This search goes through 13 crystals of space group Amm2, calculating one effective electron mass at a time with rev-vdW-DF2 in Quantum ESPRESSO, until one comes within 0.03 mₑ of 0.18 mₑ. Earlier calculations give the band gap for every candidate, as shown in the following table.

| candidate | band gap (eV) |
|---|---|
| AlBAsN | 1.43 |
| MgGe3O4 | 1.30 |
| Al3B5N8 | 2.52 |
| MoSiBr4N2 | 1.54 |
| AlB2N3 | 3.01 |
| GaBAsN | 1.45 |
| TaSn2SbO6 | 1.27 |
| Al2B4P3N3 | 0.61 |
| InBAsN | 0.75 |
| MoSiN2Cl4 | 1.75 |
| NbSn2SbO6 | 1.25 |
| In2BrCl | 1.13 |
| In2IBr | 1.17 |

For crystals of space group Amm2, a larger band gap has mostly gone together with a larger effective electron mass in earlier results, and this helps us decide which candidate to try.

1. The search starts with In2IBr, which gives 0.22 mₑ.
2. Too high. The next choice is In2BrCl, with a smaller band gap of 1.13 eV, and it yields 0.24 mₑ.
3. The result for In2BrCl went the wrong way, despite the rule of thumb. The band gap alone does not settle the question, so we keep searching. Since the result is above the target, we look for a smaller band gap. InBAsN, at 0.75 eV, gives 0.19 mₑ.

This crystal is the one we were looking for, so the search ends after three runs.